### Finding the strain along [100] under uniaxial stress at which B8PN7 (Cm) reaches a target volume per atom

Finding the strain along [100] under uniaxial stress at which the volume per atom of B8PN7 (Cm) is 6.565 Å³, within 0.008 Å³, took several PET-MAD-S 1.6 calculations in UPET, which I describe below. Runs are possible only at -1.6, -0.8, 0, +0.8 and +1.6 %, so that is the set of settings to choose from.

The first run, at 0 %, gave 6.523 Å³.

Since the value was too low and stretching a crystal usually gives it more volume, the sensible next step was +0.8 %. It gave 6.565 Å³.

Since this lies within the tolerance, the search was complete after two runs.